## Matching a wanted band gap within a set of crystals that contain bismuth

The task is to find, among 10 crystals that contain bismuth, a crystal with a band gap of 2.383 eV, within 0.100 eV. We calculate the band gap for one candidate after another, with PBE in GPAW 26.7.0. The crystal structures used here had been relaxed beforehand with PBEsol.

Each candidate comes with a known mean atomic mass, listed here.

| candidate | mean atomic mass (u) |
|---|---|
| BaSrHgBi2 (Ima2) | 168.70 |
| ZnCd5BiAsP2 (Amm2) | 97.33 |
| CuAg5Bi2 (Pmm2) | 127.61 |
| PtBi2 (I4/mmm) | 204.35 |
| Ba2TaBiO6 (C2/m) | 76.06 |
| Ca2TaBiO6 (I4/m) | 56.61 |
| AuBi (P4/mmm) | 202.97 |
| CaMg2Bi2 (P-3m1) | 101.33 |
| Cs2AgBiIBr5 (I4mm) | 110.91 |
| AlBiO3 (R3c) | 56.79 |

Earlier results for crystals that contain bismuth show that those with a higher mean atomic mass mostly have a smaller band gap. We use this to guide the choice of candidates. The calculation for AuBi comes first and gives 0.000 eV. The result is below the target. We therefore choose a candidate with a lower mean atomic mass, namely ZnCd5BiAsP2 at 97.33 u, and obtain 0.000 eV. We are below the target, and a crystal with a lower mean atomic mass comes next: Ca2TaBiO6, at 56.61 u. Its result is 2.422 eV. This is close enough to the target, so we have found the crystal in question.